## Searching crystals of space group I-4m2 that contain sulfur for a target bulk modulus

Among 10 crystals of space group I-4m2 that contain sulfur, we look for one with a bulk modulus of 70.8 GPa ± 0.8 GPa. Candidates are calculated one by one with PET-OMAD-S in UPET 0.3.1. Earlier calculations give the formation energy of each candidate:

| candidate | formation energy (eV/atom) |
|---|---|
| Zn3TeS2 | -0.637 |
| Zn3Te2S | -0.497 |
| MgHg2SeS2 | -0.593 |
| Hg5Se2S3 | -0.190 |
| Sc2GeS4 | -1.420 |
| BeCd2Te2S | -0.416 |
| Cd3Te2S | -0.436 |
| Hg3Te2S | -0.131 |
| Cd4HgSeS4 | -0.527 |
| ZnHg2SeS2 | -0.378 |

The choice follows a trend from earlier results for crystals of space group I-4m2 that contain sulfur: where the formation energy is higher, the bulk modulus is mostly lower.

The first candidate is Zn3Te2S, with a bulk modulus of 55.5 GPa. Since the value falls short of the target, we pick Sc2GeS4, with a lower formation energy of -1.420 eV/atom. Its result is 71.2 GPa. This is the crystal the search was looking for. It took two runs.